I sought the biaxial strain in the (100) plane at which the in-plane stress of NiPdSiGe (Pmn2_1) comes to 0.510 GPa with a tolerance of 0.060 GPa, running r2SCAN calculations in the unnamed plane-wave code at several settings. Calculations are available only at the following settings: -1, -0.5, +0.5 and +1 %.

The first run, at +1 %, gives 1.128 GPa. It is known that more stretching needs more tensile stress. With the current value too high, this points me towards +0.5 %, where the result is 0.541 GPa. The result falls within the tolerance, and two runs were enough to reach it.